We want the density of AlGa5In2N8 (Cm) to be 6.06 g/cm³, give or take 0.03 g/cm³. The setting we change is the biaxial strain in the (100) plane. Each run is a PBEsol calculation in VASP. Pick from 0, +1.5, +3 and +4.5 %. Those are the only settings we can run.

At 0 %, the first run gives 6.11 g/cm³. The last value was too high. Since stretching a crystal usually lowers its density, the right move is toward +1.5 %. The result there is 5.98 g/cm³. The target of 6.06 g/cm³ is bracketed by 0 % and +1.5 %, which are neighbouring settings. Both results still fall outside the tolerance. We report 0 % as the closest, with 6.11 g/cm³. If we draw a straight line between the two results, the target sits at about +0.6 %.